Among 11 crystals that contain gallium, I am looking for one with an elastic constant C44 of 46.7 GPa, within 1.0 GPa. I calculate the elastic constant C44 one candidate at a time with SevenNet-l3i5 in SevenNet. For each candidate, the formation energy from earlier calculations is listed below.

| candidate | structure | formation energy (eV/atom) |
|---|---|---|
| AlGaCu | half-Heusler | -0.1676 |
| GaCu2Ag4Si | R-3m | 0.1071 |
| Al2GaF9 | P4/mmm | -3.2560 |
| Ga3Te2S | P-3m1 | -0.2402 |
| AlGa2In2P5 | R3m | -0.3609 |
| GaNO4 | P3_221 | -0.5263 |
| Sc2GaInSe6 | R3 | -1.0250 |
| GaPd5Pb | R3m | -0.3237 |
| GaWN2 | P6_3/mmc | -0.1904 |
| AlGaAu2O4 | P-3m1 | -1.5268 |
| GaRu6Sn | P-6m2 | 0.1012 |

Earlier results for crystals that contain gallium show that those with a higher formation energy mostly have a lower elastic constant C44, and I used this to guide my choice.

The first calculation, for GaWN2, gives 25.1 GPa. The value is too low. So the next pick is AlGaAu2O4, whose formation energy is lower, at -1.5268 eV/atom. It gives 35.5 GPa. Drawing a straight line through the two latest results suggests a formation energy of roughly -2.9660 eV/atom. The closest remaining crystal is Al2GaF9, at -3.2560 eV/atom, which yields 46.8 GPa. This crystal is the one that matches the target of 46.7 GPa, so the search is complete.